The aim was to find, among 15 crystals of space group I4_1/amd, a crystal whose density is 4.6 g/cm³ to within 0.2 g/cm³. Each candidate was calculated separately using PW91 in SIESTA.

The mean atomic mass of each candidate is already known and is listed below.

```
candidate  mean atomic mass (u)
BaAg2O2                   77.01
ZrSiO4                    30.55
TiO2                      26.62
YPO4                      30.65
TaBiO4                    75.65
LiLuO2                    53.48
YAsO4                     37.97
HfO2                      70.16
SiO2                      20.03
LiBiO2                    61.98
HfSiO4                    45.10
SnSiO4                    35.13
Si                        28.09
Al                        26.98
BaNa4N2                   36.76
```

Among crystals of space group I4_1/amd, a higher mean atomic mass has generally gone together with a higher density in earlier results. The selection here is guided accordingly.

The first candidate is Al, with a calculated density of 2.3 g/cm³. The value is too low. Moving to a higher mean atomic mass, the next candidate was LiLuO2, with 53.48 u, and it gave 7.3 g/cm³. Draw a straight line through the last two points. It reaches the target at a mean atomic mass of roughly 39.17 u. YAsO4, at 37.97 u, is the closest match left. It gives 4.6 g/cm³. This is the crystal in question, and the search ends after three runs.